Sought is the thickness of a film with (11-20) faces that brings the surface energy of CoAg (R-3m) to 1.05 J/m², to within 0.01 J/m², as calculated with PBE in VASP 6.6.1. Only the following settings are available: 5.4, 6.8, 8.1 and 9.5 Å.

The first run, at 9.5 Å, gives 1.01 J/m². Result of the first run: too low, at an extreme setting. That leaves the settings on one side only. Next: 8.1 Å, which gives 1.02 J/m².

Right direction, too short a step: 6.8 Å is tried next and gives 1.05 J/m². The search therefore ends here, after three runs, with a result close enough to 1.05 J/m².